Searching films with (010) faces that contain oxygen for a wanted ionisation energy

To find which of 12 films with (010) faces that contain oxygen has an ionisation energy of 3.580 eV within 0.200 eV, we run PBEsol calculations in Quantum ESPRESSO 7.5, one candidate at a time.

The table below summarizes what earlier calculations give for the mean nearest-neighbour distance of each candidate.

| candidate | crystal structure | film | mean nearest-neighbour distance (Å) |
|---|---|---|---|
| Li2NbSbO6(010) | Amm2 | 6.6 Å | 1.876 |
| AlInO3(010) | Cc | 6.1 Å | 1.786 |
| HfO2(010) | P2_12_12 | 10.3 Å | 2.007 |
| PbSO3(010) | P2_1/m | 10.6 Å | 1.726 |
| BaSr4O5(010) | Immm | 7.8 Å | 2.529 |
| RbKCu2O4(010) | Amm2 | 4.7 Å | 2.005 |
| ZrTiO4(010) | P2_1/m | 7.2 Å | 1.895 |
| Ti2N2O(010) | Cmc2_1 | 9.0 Å | 1.810 |
| SrCa3O4(010) | C2/m | 6.9 Å | 2.233 |
| SnSiO4(010) | Cmmm | 6.4 Å | 1.849 |
| TaCrO4(010) | Cmmm | 6.6 Å | 1.917 |
| LaYSc2O6(010) | Cm | 3.5 Å | 2.014 |

Looking at earlier results for films with (010) faces that contain oxygen, a larger mean nearest-neighbour distance usually comes with a lower ionisation energy. The search makes use of this.

The search opens with LaYSc2O6(010), and its ionisation energy is 5.243 eV. Too high, so a larger mean nearest-neighbour distance is called for. The next choice is SrCa3O4(010), at 2.233 Å, and it yields 3.574 eV. This crystal fits the target of 3.580 eV, which ends the search.